Among 9 crystals that contain hafnium, we look for a shear modulus of 155.95 GPa, allowing 5.00 GPa. Candidates are calculated one after another with PET-OMAD-S in UPET. The table below lists the mean nearest-neighbour distance for every candidate, taken from earlier calculations.

| candidate | structure | mean nearest-neighbour distance (Å) |
|---|---|---|
| Hf3Be | P6_3/mmc | 2.876 |
| Hf3TiC4 | Pm-3m | 2.273 |
| HfNi2Si2 | I4/mmm | 2.368 |
| Zr2HfTiN4 | Imma | 2.221 |
| HfZnN2 | I4_1/amd | 2.182 |
| Hf2SN | P4/mmm | 2.413 |
| HfWS4 | Cmmm | 2.401 |
| Zr3HfC3N | R3m | 2.296 |
| HfGeTe | P4/nmm | 2.829 |

Earlier results for crystals that contain hafnium show that those with a larger mean nearest-neighbour distance mostly have a lower shear modulus, which guides our choice among them.

1. HfGeTe comes first, and its shear modulus is 56.97 GPa.
2. The result is below the target. Next is Zr3HfC3N, with a smaller mean nearest-neighbour distance of 2.296 Å, giving 155.01 GPa.

This crystal fits the search, and no further candidates need to be checked.